The task is to find the biaxial strain in the (100) plane at which AlGaInP3 (Cm) has a band gap of 1.483 eV, within 0.009 eV. Calculations with PBE in GPAW provide the answer. Only the settings -0.75, 0, +0.75 and +1.5 % are available for runs.

The search begins at +0.75 %, which gives 1.459 eV. This lies too low. To learn which way the value moves, a second run at -0.75 % follows, giving 1.525 eV. A straight line through the two latest points meets the target at roughly +0.20 %. At 0 %, the nearest setting, the result is 1.504 eV. None of the available settings works. The results for 0 % and +0.75 % enclose the target of 1.483 eV, and both lie outside the tolerance. Of the two, 0 % comes closest with 1.504 eV. A linear estimate places the target at about +0.35 %.

For reference, the table below repeats each run from this section in the order in which it was performed.

| strain (%) | band gap (eV) |
|---|---|
| 0.75 | 1.459 |
| -0.75 | 1.525 |
| 0 | 1.504 |